This section looks for the pressure at which the lattice parameter c of WSi2 (I4/mmm) comes to 7.78 Å (to within 0.01 Å). The calculations use PBE in SIESTA. Calculations can be run only at the following settings: 0, 4, 8, 12 and 16 GPa.

We begin at 16 GPa, which gives 7.75 Å. As things stand the result is too low. We know that pressure usually shortens the lattice parameters, and this points towards 12 GPa. That setting gives 7.78 Å. The result falls within the tolerance, so no further runs are needed. In all, two runs were made.